This entry determines the strain along [001] under uniaxial stress at which Zn3Te2Se (I-4m2) attains a mean nearest-neighbour distance of 2.5507 Å, within a tolerance of 0.0006 Å. The calculations use PBEsol and were run in the unnamed code. Calculations can be performed only at the following settings: -1.2, 0, +1.2 and +2.4 %.

The search begins at 0 %, where the value obtained is 2.5462 Å. The value obtained so far is too low. Since stretching a crystal usually moves its atoms apart, the next run is made at +2.4 %, which gives 2.5518 Å.

As 0 % and +2.4 % give results on opposite sides of the target, the next run is placed between them, at +1.2 %. Its result is 2.5488 Å. The target of 2.5507 Å lies between the results for the neighbouring settings +1.2 % and +2.4 %, but neither result is within the tolerance. The closer of the two is +2.4 %, with 2.5518 Å. A straight line between the two results reaches the target at about +2.0 %.

The table below records each run in the sequence in which it was performed.

| strain (%) | mean nearest-neighbour distance (Å) |
|---|---|
| 0 | 2.5462 |
| 2.4 | 2.5518 |
| 1.2 | 2.5488 |